### Locating a crystal with a chosen mean nearest-neighbour distance among crystals that contain thallium

Our target is a mean nearest-neighbour distance of 2.4575 Å, within 0.0300 Å, among 14 crystals that contain thallium. Candidates are calculated one at a time with LDA in CP2K.

Below, the candidates are listed together with their known mean atomic mass.

| candidate | mean atomic mass (u) |
|---|---|
| Tl3BiSe3 (R3m) | 151 |
| YTl (CsCl type) | 147 |
| TlF (rock salt) | 112 |
| Mg2Tl3As3 (P4mm) | 111 |
| AlGa2Tl3Se3S3 (Cm) | 93 |
| Mn3TlTe3 (P6_3/m) | 107 |
| Tl5CuSe8 (P-42m) | 123 |
| InTlSe2 (I4/mcm) | 119 |
| Al2TlP3 (I-4m2) | 59 |
| InTlS2 (R-3m) | 96 |
| TlBr (rock salt) | 142 |
| GaTlS2 (P3m1) | 85 |
| Ti2GaTlS6 (Pmm2) | 56 |
| NaTlO2 (R-3m) | 65 |

Earlier work on crystals that contain thallium shows that their mean atomic mass and mean nearest-neighbour distance mostly rise together: a higher mean atomic mass tends to mean a larger mean nearest-neighbour distance. This informs our choice.

The search starts with TlF, which gives 2.7170 Å. This is too high, so we turn to a crystal with a lower mean atomic mass: GaTlS2, whose mean atomic mass is 85 u. It gives 2.4543 Å. The result falls within the tolerance, so this is the crystal the search was after.